At which biaxial strain in its plane does the electron affinity of WMoSe4 (single layer) come to 3.77 eV, within 0.01 eV? This is determined here by calculations with r2SCAN, carried out in GPAW. The calculations start from structures that had previously been relaxed with PBE. Only the settings -1.6, -0.8, 0, +0.8 and +1.6 % were available for the runs.

The first run, at 0 %, gives 3.86 eV. The result exceeds the target, and one run is not enough to tell which way to go. At +0.8 %, the second run yields 3.98 eV. From the last two runs, a linear estimate puts the target at about -0.60 %. The closest setting available is -0.8 %, and there the result is 3.77 eV. The result lies within the tolerance, and the search is complete after three runs.